Which of 8 crystals that contain niobium has a Sommerfeld coefficient of 1.440 mJ/(K²·mol of atoms), within 0.050 mJ/(K²·mol of atoms)? To answer this, the Sommerfeld coefficient is computed for each candidate in turn, with PBEsol+DMFT in w2dynamics. The crystal structures were relaxed beforehand with r2SCAN, a different method from the one used for these values. The DMFT results are for the paramagnetic state at 600 K. The candidates and their quasiparticle mass enhancements, taken from earlier calculations, are as follows.

| candidate | mass enhancement |
|---|---|
| TiNbCo4 (Pmma) | 1.460 |
| Zr2NbN3 (P-3m1) | 1.053 |
| NbNi4P2 (P4_2/mnm) | 1.281 |
| MgNbPt2 (P4/mmm) | 1.073 |
| NbPt2 (I4/mmm) | 1.075 |
| Ti2NbWSi4 (Pmm2) | 1.099 |
| Nb2Se5 (C2/m) | 1.048 |
| NbAl5Rh4 (P4/mmm) | 1.082 |

In selecting candidates, use was made of the observation that crystals that contain niobium with a larger quasiparticle mass enhancement mostly have a larger Sommerfeld coefficient, according to earlier results. For the first candidate, TiNbCo4, the Sommerfeld coefficient comes out as 6.235 mJ/(K²·mol of atoms). This result is too high, so a crystal with a smaller quasiparticle mass enhancement is taken next: NbAl5Rh4, with 1.082. It gives 0.746 mJ/(K²·mol of atoms). The straight line through the two latest results indicates a quasiparticle mass enhancement of about 1.130. Among those left, Ti2NbWSi4, at 1.099, is nearest. It yields 1.462 mJ/(K²·mol of atoms). This crystal is therefore the one sought.